Target: a band gap of 1.75 eV for AsS (C2/c), with a tolerance of 0.03 eV. The setting to vary is the pressure, and the calculations use TASK in VASP. All structures used here come from a prior relaxation with rev-vdW-DF2. Only the settings 0, 1.5, 3 and 4.5 GPa are available, so the search is limited to these values.

We start at 0 GPa and get 2.05 eV. The value from the first run, made at the extreme setting, is too high. With only one direction left, we take 3 GPa next. The result is 1.53 eV. From the last two runs, a linear estimate points to 1.7 GPa. Rounding to the nearest available setting, we run at 1.5 GPa and obtain 1.74 eV. That is within the tolerance, and the search ends after three runs.

Below is the full list of runs, kept in the order in which they were done.

\begin{tabular}{lr}
\hline
pressure (GPa) & band gap (eV) \\
\hline
0 & 2.05 \\
3 & 1.53 \\
1.5 & 1.74 \\
\hline
\end{tabular}